Selecting a crystal from films with (001) faces by its electron affinity

The electron affinity of 8 films with (001) faces is to be calculated with PBE+D3(BJ) in VASP 6.6.1, one candidate at a time, until one meets 0.96 eV within 0.07 eV.

The table below gives the mean nearest-neighbour distance of each candidate, taken from earlier calculations.

| candidate | crystal structure | film | mean nearest-neighbour distance (Å) |
|---|---|---|---|
| Rb2KI3(001) | – | 10 Å, Rb at the surface | 3.50 |
| MgO(001) | rock salt | 8.4 Å | 2.10 |
| KI(001) | – | 10 Å, K at the surface | 3.49 |
| SrPb2S3(001) | – | 9 Å, Pb at the surface | 2.91 |
| KNa2I3(001) | – | 10 Å, Na at the surface | 3.30 |
| SrS(001) | – | 9 Å, Sr at the surface | 2.96 |
| Cs2KI3(001) | – | 10 Å, Cs at the surface | 3.50 |
| GeO2(001) | rutile | 8.7 Å | 1.85 |

Among films with (001) faces, a larger mean nearest-neighbour distance has mostly gone with a smaller electron affinity in earlier results, which helped direct the search. Starting with GeO2(001), the calculated electron affinity is 6.54 eV. To bring the result down, we choose a crystal with a larger mean nearest-neighbour distance, Cs2KI3(001) at 3.50 Å, which gives 0.95 eV. The search thus ends with this crystal as the one that was sought.